**Finding the share of Ba replaced by Sr that gives BaCl2 (P-62m) a target density**

This search looks for the share of Ba replaced by Sr that brings the density of BaCl2 (P-62m) to 3.66 g/cm³, to within 0.04 g/cm³, using PBEsol calculations in VASP. Calculations can be performed at 0, 33.3, 66.7 and 100 % only.

The search starts at 0 %, where the result is 4.11 g/cm³. With the first run at an end of the range and its value too high, only one direction is left to explore. The workflow continues with 33.3 %: 3.98 g/cm³. The last step went the right way but not far enough. The next run goes further, to 66.7 %, and gives 3.78 g/cm³. A straight line through the last two runs reaches the target at about 87 %. The nearest available setting is 100 %, which gives 3.56 g/cm³. Between 66.7 % and 100 % the result passes the target of 3.66 g/cm³, but both values stay outside the tolerance and no further setting is available. The best result is 3.56 g/cm³, at 100 %. A straight line through the two results reaches the target at about 85 %.